Among 12 crystals of space group I-42m, one with a maximum zone-centre phonon frequency without LO shift of 816.82 cm⁻¹, within 20.00 cm⁻¹, was to be found. Candidates were calculated one at a time with PET-OMat-S in UPET 0.3.1. The table below gives the volume per atom for each candidate, as obtained in earlier calculations.

```
candidate	volume per atom (Å³)
LaScAl2O6	10.423
BeAl2SiP4	18.868
HfCo4Ge6	15.018
Li3BiO4	12.485
TiCdCu2Te4	29.546
Li3PO4	9.880
NaLaHf2O6	13.468
Zr2HfSiO8	10.856
Zn2AlAuTe4	30.199
MgGa2Se4	26.110
Nb3P	16.675
Ag3AsSe4	26.900
```

The candidates were chosen with the help of earlier results for crystals of space group I-42m, in which a larger volume per atom mostly goes together with a lower maximum zone-centre phonon frequency without LO shift.

First, Li3BiO4 was calculated, with a result of 575.16 cm⁻¹.

Too low, so the search moved to a smaller volume per atom, choosing Li3PO4 at 9.880 Å³. It gave 963.77 cm⁻¹.

A straight line through the last two results puts the target at a volume per atom of about 10.865 Å³. Of the candidates left, Zr2HfSiO8 comes nearest (10.856 Å³), and it gave 816.16 cm⁻¹.

This agrees with the target of 816.82 cm⁻¹ within the tolerance, and the search was concluded with this crystal. In total, three runs were made.